Calculations with PBE in VASP 6.6.1 are run on 11 crystals that contain strontium in turn. The aim is a formation energy of -0.5792 eV/atom. The tolerance is 0.1000 eV/atom. Earlier calculations give the mean nearest-neighbour distance for every candidate. They are listed below.

| candidate | structure | mean nearest-neighbour distance (Å) |
|---|---|---|
| SrCaFe4As4 | Cmmm | 2.49 |
| Sr3Ca5In2Bi2 | Fmm2 | 3.30 |
| SrSnO3 | Pnma | 2.18 |
| Sr3HfTi2O9 | P-3m1 | 2.14 |
| Ba3SrZr4O12 | Pm | 2.24 |
| BaSrHf2S6 | P-6m2 | 2.72 |
| Sr2ZnReO6 | Fm-3m | 2.13 |
| Sr2ZrHfO6 | Fm-3m | 2.25 |
| SrMgBr4 | R-3m | 2.85 |
| BaSrMg4As4 | P-3m1 | 2.83 |
| Sr3Ru2SnO9 | P4/mmm | 2.16 |

The choice of candidates is guided by earlier results for crystals that contain strontium. In these, the formation energy is mostly higher when the mean nearest-neighbour distance is larger. The search begins with Sr3HfTi2O9, which gives a formation energy of -3.2277 eV/atom. The target is higher than this result. The next choice is Sr3Ca5In2Bi2, whose mean nearest-neighbour distance is larger, at 3.30 Å. It gives -0.5194 eV/atom. This crystal is the one that was looked for. The search ends here.